**Target elastic constant C12 within crystals that contain iodine: candidate search**

The search covers 8 crystals that contain iodine, with a target elastic constant C12 of 40.6 GPa and a tolerance of 0.5 GPa. Calculations are made with r2SCAN+D3(BJ) in VASP, one candidate at a time. From previous calculations, the volume per atom is available for each candidate. These values are given below.

| candidate | structure | volume per atom (Å³) |
|---|---|---|
| AuI | P4_2/ncm | 32.4 |
| SeI2 | rutile | 42.0 |
| PI3 | P6_3 | 40.3 |
| SI2 | rutile | 38.0 |
| HgI | I4/mmm | 35.9 |
| SnI4 | P-43m | 46.6 |
| La2GeI2 | R-3m | 37.6 |
| Be2AsI | P3m1 | 21.8 |

The choice is guided by a trend seen in earlier results for crystals that contain iodine: as the volume per atom rises, the elastic constant C12 mostly falls. The search starts with HgI, for which 14.9 GPa is obtained. Since the value is too low, Be2AsI is calculated next for its smaller volume per atom of 21.8 Å³. The result is 40.8 GPa. This crystal is therefore the one that was sought, and the search ends.